The aim of this search is the pressure that brings the product of resistivity and mean free path of CuAu (P4/mmm) to 7.78 ×10⁻¹⁶ Ω m² within 0.02 ×10⁻¹⁶ Ω m². All runs use r2SCAN in the unnamed plane-wave code. I can only run calculations at the following settings: 0, 5, 10 and 20 GPa.

I started at 0 GPa, which gives 8.12 ×10⁻¹⁶ Ω m².

Since the first value, taken at one end of the available settings, was too high, the remaining candidates all lie on a single side. Next comes 5 GPa, and it gives 7.99 ×10⁻¹⁶ Ω m².

A straight line through the last two runs reaches the target at about 13.1 GPa. The nearest available setting is 10 GPa, which gives 7.90 ×10⁻¹⁶ Ω m².

On a linear estimate through the last two runs, the target lies at about 16.7 GPa. I used 20 GPa, the nearest available, and obtained 7.77 ×10⁻¹⁶ Ω m².

With that, the target of 7.78 ×10⁻¹⁶ Ω m² is met within the tolerance, after four runs in total.